The question was which of 15 crystals of three elements has a refractive index of 1.965, within 0.020. The refractive index was calculated with PBEsol in the unnamed code, for one candidate at a time. From earlier calculations, the following values of minimum direct gap are available for the candidates:

| candidate | minimum direct gap (eV) |
|---|---|
| Sr3V2O8 (R-3m) | 3.82 |
| NbAlO4 (P-1) | 2.89 |
| ZrTiO4 (Pmma) | 2.22 |
| SiGeO4 (P2_1/c) | 2.25 |
| Ba4MgO5 (I4/m) | 2.19 |
| CsZnF3 (cubic perovskite) | 4.36 |
| ThGeO4 (I4_1/amd) | 4.07 |
| Pb5Br8Cl2 (P4/n) | 2.48 |
| Zr3Si3N8 (P-6) | 2.07 |
| CaZnO2 (P-4m2) | 1.86 |
| ZnBeS2 (I-42d) | 2.97 |
| CaGeO3 (R-3) | 4.31 |
| HfPbO3 (R3m) | 2.97 |
| ZrGeO4 (Pmn2_1) | 1.97 |
| AgBSe2 (I-42d) | 1.63 |

The candidates were chosen with the help of earlier results for crystals of three elements, in which a larger minimum direct gap mostly goes together with a lower refractive index. The first candidate taken was ThGeO4, and its refractive index came out as 2.011. The result exceeded the target, and CaGeO3, whose minimum direct gap was 4.31 eV, was chosen for its larger minimum direct gap. It gave 1.964. The tolerance is met, so this is the crystal that was being looked for.